The question is which strain along [001] under uniaxial stress brings the maximum zone-centre phonon frequency without LO shift of HfN (rock salt) to 546 cm⁻¹, within 3 cm⁻¹. It is answered by RPBE calculations carried out with SIESTA. Runs are available at -3, -2, -1 and 0 % and at no intermediate or further settings.

Starting at 0 %, the calculated value is 468 cm⁻¹. With the first run at the edge of the range giving too low a value, the search could only move in one direction. -1 % was therefore used next and gave 494 cm⁻¹. Drawing a straight line through the last two points puts the target near -3.0 %. The run at -3 %, the nearest available setting, gives 546 cm⁻¹. This is within the tolerance, so the search ends after three runs.